### Finding the thickness of a film with (10-10) faces at which Ti2NbAl3 (P-3m1) attains a chosen density of states near the Fermi level

At what thickness of a film with (10-10) faces does Ti2NbAl3 (P-3m1) reach a density of states near the Fermi level of 0.780 states/eV per atom, within 0.010 states/eV per atom? I addressed this with a series of PBEsol calculations in Quantum ESPRESSO. Calculations can be carried out only at the following settings: 3.9, 7.8, 11.7 and 15.6 Å.

I began at 7.8 Å and obtained 0.881 states/eV per atom. With the result above the target and no direction yet known, I tried 11.7 Å next, which gave 0.835 states/eV per atom. The value moved toward the target without reaching it. I therefore continued to 15.6 Å and obtained 0.784 states/eV per atom. The result agrees with the target within the tolerance, and the search was complete after three runs.

For reference, I give every run in the following table, in the order in which it was performed.

```
thickness (Å)	DOS within 0.2 eV of the Fermi level (states/eV per atom)
7.8	0.881
11.7	0.835
15.6	0.784
```